Goal: a density of 9.24 g/cm³ for Ga6AgIr (P-6m2), within 0.03 g/cm³, by tuning the pressure. Calculations: PBEsol in VASP 6.6.1. The settings open to me are 0, 2, 4 and 6 GPa, and nothing else.

At 0 GPa the result is 8.71 g/cm³. Result is too low. From physics, pressure raises the density. Next I ran 2 GPa, and it gave 8.90 g/cm³. The last two runs, joined by a straight line, point to about 5.6 GPa. The closest I can take is 6 GPa, which gives 9.24 g/cm³. This one is within tolerance: 9.24 g/cm³ at 6 GPa, after three runs.